# The formation energy of crystals of four elements: locating a target value

Which of the 16 crystals of four elements has a formation energy of -2.129 eV/atom? A result within 0.100 eV/atom is accepted, and the formation energy is obtained for each candidate separately from r2SCAN calculations in the unnamed plane-wave code. Earlier calculations provide the volume per atom for every candidate, as given in the following table.

```
candidate	structure	volume per atom (Å³)
KGe2BiO6	I-42m	10.90
Pd4Ir4Si5Ge3	Pm	15.02
AlCuPbAs2	Pmmm	25.81
ZrHf2SiO8	Pmmm	11.54
Sr2ZrTiO6	Pmm2	13.27
MoGeH2O6	R-3	7.97
Zn3CdSe2S2	R3m	22.54
ScAlBi2O6	P4/mmm	11.90
Al6Cu3PtRu2	P4/mmm	13.32
Ti2AlPt2P	R3m	17.17
HfSi2SnO8	Imm2	10.07
Zn4Cu4AsP3	P-43m	15.30
Zr2VCN2	P3m1	11.18
Ti2V2SiGe	P4mm	14.66
Li2HgPbTe4	I-42m	33.77
Cd3Ni2Ag2Sn3	Pm	19.80
```

For crystals of four elements, earlier results indicate that the formation energy is mostly higher where the volume per atom is larger. This trend is used in choosing the next candidate.

For ZrHf2SiO8, taken first, the formation energy comes out as -3.319 eV/atom.

Since the result falls short of the target, the next candidate should have a larger volume per atom. Ti2AlPt2P is chosen (17.17 Å³), and -1.012 eV/atom is obtained.

Drawing a straight line through the two most recent results places the target near a volume per atom of 14.44 Å³. The candidate closest to this is Ti2V2SiGe (14.66 Å³), which yields -0.680 eV/atom.

For Ti2V2SiGe, the value departs from the target instead of approaching it, which shows that the volume per atom is not the only factor. The search goes on. As the result is too high, ScAlBi2O6 is taken next, its volume per atom of 11.90 Å³ being smaller. The calculation gives -2.174 eV/atom.

This crystal meets the target within the tolerance, and no further candidates are examined after four runs.